We searched 13 films that contain gallium for one with an ionisation energy of 4.9 eV, within 0.1 eV. Each candidate was calculated in turn with HSE06 in VASP. Structural relaxation had been done with PBE before these calculations.

Earlier calculations provide the band gap for all candidates. The table lists them.

```
candidate	crystal structure	film	band gap (eV)
GaInAs2(11-20)	P3m1	8.4 Å	1.7
ScGaO3(100)	C2/m	12.7 Å	5.1
GaAlAs2(11-20)	R3m	8.1 Å	1.8
GaP(110)	zinc blende	7.8 Å	2.0
AlGa2Sb2As(010)	Imm2	8.6 Å	1.4
GaIn2Sb3(010)	Imm2	13.8 Å	0.9
Li2Ga2Se3S(11-20)	–	8 Å, S at the surface	2.4
YSc2GaN4(110)	–	10 Å, Ga at the surface	0.9
Ga2SbAs(11-20)	P3m1	4.2 Å	2.2
Al3Ga2As5(11-20)	R3m	8.1 Å	1.8
AlGaCu2O4(11-20)	P-3m1	7.4 Å	2.3
AlGaInAs3(11-20)	P3m1	10.4 Å	1.5
Li2Ga2TeSe3(11-20)	–	8 Å, Te at the surface	2.1
```

We guided the choice by a trend seen in earlier results for films that contain gallium. Those with a larger band gap mostly show a higher ionisation energy.

1. The first calculation, for Li2Ga2Se3S(11-20), gives 6.4 eV.
2. The value is too high. The next candidate, GaIn2Sb3(010), has a smaller band gap of 0.9 eV and gives 4.8 eV.

It is therefore the crystal we were looking for. The search took two runs.